### Choosing the biaxial strain in the (10-10) plane for a target band gap in BaGe3SnO9 (P-6c2)

The task is to find the biaxial strain in the (10-10) plane at which the band gap of BaGe3SnO9 (P-6c2) reaches 2.694 eV, within 0.020 eV. We answer this with PBEsol calculations in Quantum ESPRESSO. Runs can only be done at the following settings: 0, +1.2, +2.4 and +3.6 %.

Starting at 0 %, we obtain 2.932 eV. The first run, at the outermost setting, gave a value that is too high. With that, the search can only move in one direction. Next comes +1.2 %, with a result of 2.833 eV. A straight line through the last two runs reaches the target at about +2.9 %. The nearest setting available is +2.4 %, which gives 2.704 eV. The result lies within the tolerance, which completes the search.